### Finding a target band gap among crystals of space group Pm

I want to find which of 15 crystals of space group Pm has a band gap of 1.130 eV, within 0.030 eV. I calculate the band gap for one candidate at a time with PBE in CP2K. All geometries come from an earlier relaxation with PBE+D3(BJ). The table below gives the mean atomic mass of each candidate, which I already had.

| candidate | mean atomic mass (u) |
|---|---|
| NbVSe5 | 77 |
| NbPtTe2Se2 | 117 |
| WMo3S8 | 61 |
| ScVAs2Cl2 | 53 |
| W3MoTe7Se | 135 |
| CrMoSO5 | 33 |
| Ge4Se3S5 | 57 |
| PtSnSe2S2 | 89 |
| ReMoSe2S2 | 84 |
| VPtTe2Se2 | 110 |
| Hf2TiSnS8 | 65 |
| ZrPtSe2S2 | 85 |
| Ti2W2Se5S3 | 80 |
| Mo2SeS3 | 61 |
| W2Sn2Se5S3 | 91 |

For crystals of space group Pm, earlier results suggest that when the mean atomic mass is higher, the band gap is mostly smaller. That guides my next pick.

For W2Sn2Se5S3, the first candidate, the result is 0.000 eV.

That falls short, so I went to a lower mean atomic mass with CrMoSO5 (33 u): 1.130 eV.

That matches 1.130 eV within tolerance, so I have my crystal.